Here's the question: at which biaxial strain in the (100) plane does the maximum zone-centre phonon frequency without LO shift of ZnCdSi2As4 (I-4) reach 383.6 cm⁻¹, to within 0.8 cm⁻¹? We answer it with PBEsol calculations in the unnamed code. Our options for the calculation are -1, 0, +1 and +2 %. Any answer has to be one of these.

Starting with 0 %, the result is 388.7 cm⁻¹. Too high, then. With a single point there's no telling which direction helps, so we try −1 % and get 393.8 cm⁻¹. From a linear estimate based on the last two runs, the target should be near +1.0 %, so the next run is at +1 %, the nearest available, giving 383.6 cm⁻¹. That is within the tolerance, so we stop.